### Finding the pressure that gives CuScO2 (P-6m2) a wanted density

The task: find the pressure at which CuScO2 (P-6m2) has a density of 4.91 g/cm³, to within 0.01 g/cm³. Each run is a PBE calculation in Quantum ESPRESSO 7.5. Only the settings 0, 2.5, 5 and 7.5 GPa are available for runs.

At 0 GPa, the first result is 4.68 g/cm³. The value is too low. Since pressure raises the density, the next setting to try is 5 GPa, which gives 4.84 g/cm³. From the last two runs, a linear estimate puts the target at about 7.2 GPa. At 7.5 GPa, the nearest available setting, the result is 4.91 g/cm³. That is close enough to 4.91 g/cm³, so we stop.